## Searching crystals of space group C2/m for a given density

Which of these 9 crystals of space group C2/m has a density of 3.479 g/cm³, within 0.100 g/cm³? We calculate the density one candidate at a time with vdW-DF-cx in SIESTA.

We already have the mean atomic mass of each candidate, shown below.

| candidate | mean atomic mass (u) |
|---|---|
| LaAgW2O8 | 62 |
| GeSnO3 | 48 |
| PbSnS2 | 98 |
| Sr2HfSnO6 | 57 |
| HfRu3N4 | 67 |
| InSe | 97 |
| Al3Cu3Ag2 | 61 |
| NbPt2Te6 | 139 |
| Li5SbO5 | 21 |

We can use what is known for crystals of space group C2/m. In earlier results, those with a higher mean atomic mass mostly had a higher density, so that is how we pick.

Starting with GeSnO3, we get 5.900 g/cm³. Above the target, so a lower mean atomic mass is next: Li5SbO5 with 21 u. Result: 3.470 g/cm³. This is the crystal we were after, found after two runs.